The aim is to find, among 10 crystals that contain germanium, one with a formation energy of 0.291 eV/atom, to within 0.030 eV/atom. The formation energy is calculated with PBEsol in GPAW 26.7.0, one candidate at a time. Below is the volume per atom of each candidate, taken from earlier calculations.

```
candidate           volume per atom (Å³)
Ni3PdSi2Ge2 (Pm)                  13.202
InGe (zinc blende)                28.397
ZrPtGe2 (Pmc2_1)                  17.528
ZrGeSn2O8 (Pm)                    11.602
Ge4SnPb (I-4m2)                   27.536
SrAlGeH (P3m1)                    18.843
Si2GeSn (P-6m2)                   23.919
Si2Ge3Pb (I-4m2)                  24.316
Pt4GePb (P-6m2)                   16.576
Si11Ge2SnC2 (Cm)                  18.210
```

Among crystals that contain germanium, a larger volume per atom has mostly gone with a higher formation energy in earlier results. The choice follows this. A first calculation, for Ni3PdSi2Ge2, gives −0.481 eV/atom. That is too low. The next candidate has a larger volume per atom: SrAlGeH (18.843 Å³), which gives −0.536 eV/atom. The result for SrAlGeH moved away from the target, against the rule of thumb, so the volume per atom is not all that counts. The search continues. As the value is below the target, Si2Ge3Pb is chosen next for its larger volume per atom of 24.316 Å³. It yields 0.165 eV/atom. Too low, so the search moves to a larger volume per atom and takes Ge4SnPb, with 27.536 Å³. The result is 0.132 eV/atom. The rule of thumb fails for Ge4SnPb, whose result lies further from the target. The volume per atom is not the only factor. The search goes on. As the value is below the target, InGe is chosen next for its larger volume per atom of 28.397 Å³. It yields 0.294 eV/atom. Close enough to 0.291 eV/atom, so this crystal is the one looked for.